## The maximum zone-centre phonon frequency without LO shift across crystals that contain bromine and the search for a chosen value

This section seeks, among 9 crystals that contain bromine, a crystal whose maximum zone-centre phonon frequency without LO shift equals 952.0 cm⁻¹ to within 30.0 cm⁻¹, with each candidate calculated in turn using PET-MAD-S 1.6 as implemented in UPET. The table below lists the candidates together with their mean atomic mass, which is already known.

```json
[
  {"candidate": "AgBr", "structure": "rock salt", "mean atomic mass (u)": 93.89},
  {"candidate": "KAuBr2", "structure": "P-3m1", "mean atomic mass (u)": 98.97},
  {"candidate": "Pb2BrClF2", "structure": "P4mm", "mean atomic mass (u)": 94.62},
  {"candidate": "LiAg3Br4", "structure": "C2/m", "mean atomic mass (u)": 81.27},
  {"candidate": "Rb2Ge2H5Br", "structure": "P4/mmm", "mean atomic mass (u)": 40.11},
  {"candidate": "LiCuIBr", "structure": "P3m1", "mean atomic mass (u)": 69.32},
  {"candidate": "Na3ScBr4F2", "structure": "I4/mmm", "mean atomic mass (u)": 47.15},
  {"candidate": "LiCuHBr", "structure": "R3m", "mean atomic mass (u)": 37.85},
  {"candidate": "Ba2MgBr6", "structure": "P-3m1", "mean atomic mass (u)": 86.49}
]
```

Among crystals that contain bromine, a higher mean atomic mass has mostly gone together with a lower maximum zone-centre phonon frequency without LO shift in earlier results, which provides a guide for the search.

The search begins with LiCuIBr, whose maximum zone-centre phonon frequency without LO shift comes out as 292.3 cm⁻¹.

The result is too low, so a candidate with a lower mean atomic mass is needed, and Rb2Ge2H5Br, at 40.11 u, gives 948.1 cm⁻¹.

This crystal is therefore the one that was sought, and the search ends here.